There are 13 crystals that contain magnesium to choose from. We look for one with a maximum zone-centre phonon frequency without LO shift of 351 cm⁻¹, within 20 cm⁻¹. The maximum zone-centre phonon frequency without LO shift is calculated with PET-OMat-S in UPET 0.3.1, one candidate at a time. The table below lists the bulk modulus of each candidate from earlier calculations.

| candidate | structure | bulk modulus (GPa) |
|---|---|---|
| Mg5TeSe2S2 | R3m | 44 |
| Mg5Se2S3 | Cm | 50 |
| Mg3Te2Se | C222 | 42 |
| Mg2Pb3Se2S3 | R3m | 53 |
| MgZnO2 | P-4m2 | 120 |
| LaMgAlAu | F-43m | 60 |
| LiMgSb | P6_3mc | 30 |
| MgGeN2 | P-6m2 | 139 |
| CaMgTa2N4 | I-4m2 | 216 |
| MgCoO2 | R-3m | 145 |
| SrMgTeSe | R3m | 42 |
| Mg2AsI | P3m1 | 38 |
| MgO | P4_2/mnm | 106 |

Earlier data on crystals that contain magnesium help here. In these, the maximum zone-centre phonon frequency without LO shift is mostly higher where the bulk modulus is higher. This tells us which candidate to try.

1. MgO is calculated first. Its maximum zone-centre phonon frequency without LO shift is 596 cm⁻¹.
2. The result is above the target. The next candidate should have a lower bulk modulus. We take LiMgSb, whose bulk modulus is 30 GPa. It gives 267 cm⁻¹.
3. A linear estimate from the last two results points to a bulk modulus near 49 GPa. The closest remaining candidate is Mg5Se2S3 (50 GPa). The result is 353 cm⁻¹.

The tolerance is met. We have found the crystal we were looking for.